Which of 9 sheets that contain selenium reaches an interlayer binding energy of 0.36 J/m², within 0.01 J/m²? To answer this, the interlayer binding energy is computed with PET-OMat-S+D3(BJ) in UPET 0.3.1 for one candidate at a time. As a starting point, the workflow draws on earlier calculations of the layer spacing, listed here for every candidate.

```
candidate                              form  layer spacing (Å)
Sb2Se3     turned 180°, Se over a deeper Se               9.56
MoSe2                  parallel, Se over Se               6.92
InSe             parallel, Se over a hollow               8.30
Bi2Se2S                parallel, Se over Se              10.39
Sc2CdSe4               parallel, Se over Se              13.70
PtSeS               turned 180°, Se over Se               5.14
BiSbTeSe2              parallel, Se over Se              10.68
Bi2Se3              turned 180°, Se over Bi               9.62
GaSe                   parallel, Se over Se               8.58
```

Since, among sheets that contain selenium, the interlayer binding energy has mostly been lower where the layer spacing is larger, the workflow takes this into account when choosing the next candidate.

The search starts with Bi2Se3, and the calculation gives 0.33 J/m². Since the result lies below the target, a crystal with a smaller layer spacing is taken next: GaSe, at 8.58 Å, which gives 0.19 J/m². Against the rule of thumb, the result for GaSe lies further from the target than before, so the layer spacing does not account for everything. The search proceeds. With the last result too low, MoSe2 is chosen next for its smaller layer spacing of 6.92 Å. Its calculation gives 0.37 J/m². This crystal is therefore the one the search was looking for, and the search ends after three runs.